We search 10 crystals of space group Amm2 for a density of 7.96 g/cm³. The tolerance is 0.10 g/cm³. Candidates are calculated one at a time with MACE-MPA-0 in MACE 0.3.16. For each candidate, the mean atomic mass is already known:

| candidate | mean atomic mass (u) |
|---|---|
| MgHfTiO5 | 41 |
| Zr2HfTiSi8 | 53 |
| In2Cu3Ag | 88 |
| Mn3Al2Re | 67 |
| KYHf2Se6 | 96 |
| TaGe2BiO6 | 63 |
| CuRuBC | 47 |
| TiAlSi | 34 |
| MgHgO2 | 64 |
| Zr2Hf2TaNbN6 | 75 |

The trend holds within crystals of space group Amm2. Earlier results link a higher mean atomic mass to a higher density in most cases. So the mean atomic mass guides the choice. The search begins with Mn3Al2Re, which gives 8.91 g/cm³. Above the target, so we move to a lower mean atomic mass. TaGe2BiO6 (63 u) yields 6.53 g/cm³. Drawing a straight line through the last two results gives about 65 u for the mean atomic mass. Of those left, MgHgO2 (64 u) is nearest: 7.95 g/cm³. This crystal is the one sought. The search took three runs.